The question is which of 12 crystals that contain selenium has a density of 2.33 g/cm³, within 0.20 g/cm³. The density is calculated for one candidate at a time with LDA in SIESTA 5.4.2.

The candidates are listed below with their mean atomic mass, which is known beforehand.

```
candidate     structure  mean atomic mass (u)
PdPtTe2Se2         P2/m                119.11
NbWTe2Se2          P3m1                114.98
Mg6SeS5            P3m1                 32.09
Na2MgSe2           Ibam                 45.65
Ti2TeSe3           P3m1                 76.71
Li2ZnGeSe2S2       Fmm2                 46.74
In4Se3S            P3m1                 91.03
Os2TeSe3           P3m1                124.16
Zn5Te2SeS2          R3m                 72.52
Ga2In2SeS3           Cm                 68.03
Zr4Te7Se           P3m1                111.42
NbMoSe2S2         P-6m2                 68.49
```

For crystals that contain selenium, previous calculations indicate that the density is mostly higher where the mean atomic mass is higher. The candidates are selected on this basis. Zn5Te2SeS2 is calculated first and gives 5.38 g/cm³. Since the value is too high, the search moves to a lower mean atomic mass and takes Mg6SeS5 (32.09 u), which yields 2.32 g/cm³. With this result the search among the crystals is complete, after two runs.